Selecting from crystals of three elements by band gap

Which of 11 crystals of three elements has a band gap of 3.42 eV within 0.10 eV? The band gap is calculated with HSE06 in the unnamed code, one candidate at a time. Before the calculations, each structure was relaxed with r2SCAN.

The known mean atomic mass of the candidates is as follows:

| candidate | structure | mean atomic mass (u) |
|---|---|---|
| GaAgO2 | P3m1 | 52.4 |
| GaIn5N6 | P31m | 60.7 |
| Sr3Ti2O7 | I4/mmm | 39.2 |
| NbPtRu2 | P4/mmm | 122.5 |
| Cu2AgPt | I4/mmm | 107.5 |
| TaNb3C4 | Pm-3m | 63.5 |
| In2CoF4 | I4/mmm | 52.1 |
| Ag2GeTe3 | Cmc2_1 | 111.9 |
| GaIn4Sb5 | I-4m2 | 113.8 |
| V2GaC | P6_3/mmc | 45.9 |
| HfNbN2 | Pmm2 | 74.9 |

The choice uses the trend found earlier for crystals of three elements: a higher mean atomic mass mostly comes with a smaller band gap.

First, Ag2GeTe3 is calculated, giving 0.69 eV. Being too low, the result calls for a lower mean atomic mass. V2GaC, with 45.9 u, gives 0.00 eV. V2GaC moved away from the target despite the rule of thumb, showing that the mean atomic mass does not decide alone. The search continues. Being too low, the result calls for a lower mean atomic mass. Sr3Ti2O7, with 39.2 u, gives 3.42 eV. This crystal matches the target of 3.42 eV within tolerance and is the one sought, found after three runs.